At which strain along [001] under uniaxial stress does the minimum direct gap of Si3Ge3N8 (Pm) come to 3.174 eV, within 0.010 eV? To answer this, PBE calculations are run in VASP 6.6.1 at several settings. Calculations are possible at -1, 0, +1 and +2 %. Settings in between these values are not covered.

The search starts at +2 %, where the result is 2.996 eV. With the first run at the edge of the available settings already too low, the search can only continue in one direction. It proceeds to +1 %, where the result is 3.090 eV. A straight line through the last two runs reaches the target at about +0.1 %. The nearest available setting is 0 %, which gives 3.167 eV. At 0 % the value is 3.167 eV, which is within the tolerance. The search is complete after three runs.